### Screening crystals of space group P2_1/c for a chosen Debye temperature

This search covers 12 crystals of space group P2_1/c. The target is a Debye temperature of 470.6 K, within 20.0 K, and each candidate gets its own SevenNet-0 run in SevenNet 0.13.0.

Here is the volume per atom of each candidate, taken from earlier calculations.

| candidate | volume per atom (Å³) |
|---|---|
| HfO2 | 11.63 |
| GeSnN2 | 16.74 |
| Sr2HfNbO6 | 13.72 |
| Na2CuGe2O6 | 14.86 |
| LuTaO4 | 12.52 |
| Ag2Te | 23.54 |
| Na2TaSbO6 | 11.94 |
| Na2CuSi2O6 | 13.46 |
| MgCoTe4 | 24.82 |
| MgPdTe4 | 27.05 |
| Zn2SiSnO6 | 9.95 |
| TaRuO4 | 10.52 |

We use a trend from earlier results for crystals of space group P2_1/c: where the volume per atom is larger, the Debye temperature is mostly lower.

1. We calculate MgPdTe4 first and get 121.5 K.
2. The value is below the target. We move to a smaller volume per atom and try Sr2HfNbO6 (13.72 Å³), which gives 412.1 K.
3. A straight line through the last two results puts the target at a volume per atom of about 11.04 Å³. Of the remaining crystals, TaRuO4 comes nearest (10.52 Å³). It gives 450.1 K.
4. Too low. Next is Zn2SiSnO6, whose volume per atom is smaller, at 9.95 Å³. The result is 599.5 K.

The search ends without a match. The results so far and the search rule point to a volume per atom between 9.95 Å³ and 10.52 Å³. No untried candidate lies in that range. The closest result was for TaRuO4, at 450.1 K.